**Control of birefringence in LaAgO2 (P6_3/mmc) by pressure**

At which pressure does the birefringence of LaAgO2 (P6_3/mmc) reach -0.0361, within 0.0030? This is answered by calculations with BLYP in the unnamed code. Runs can be carried out at 0, 5, 10 and 20 GPa, and at no other setting.

The first run, at 0 GPa, gives 0.0024.
An extreme setting was used first, and the value it produced is above the target. Because no setting lies further out, the search proceeds inward to 10 GPa, which gives -0.0369.
Since this value is within the tolerance, no further run is needed. In total, the search took two runs.